## Strain along [110] under uniaxial stress needed for the target volume per atom of SnO2 (rutile)

Goal: the strain along [110] under uniaxial stress at which the volume per atom of SnO2 (rutile) reaches 11.90 Å³, within 0.01 Å³. Calculations with HISS in the unnamed code answer this. Only the settings -0.8, 0, +0.8 and +1.6 % are available for runs.

The first run, at 0 %, gives 11.76 Å³.
It is known that stretching a crystal usually gives it more volume. With the value too low, the next setting is +0.8 %, and it gives 11.83 Å³.
A linear estimate from the last two runs puts the target near +1.60 %. We run at +1.6 %, the closest available setting, and get 11.90 Å³.
The target, 11.90 Å³, is met within tolerance. Search complete.

Each run from this report appears below in the sequence in which it was made.

\begin{tabular}{lr}
\hline
strain (\%) & volume per atom (Å³) \\
\hline
0 & 11.76 \\
0.8 & 11.83 \\
1.6 & 11.90 \\
\hline
\end{tabular}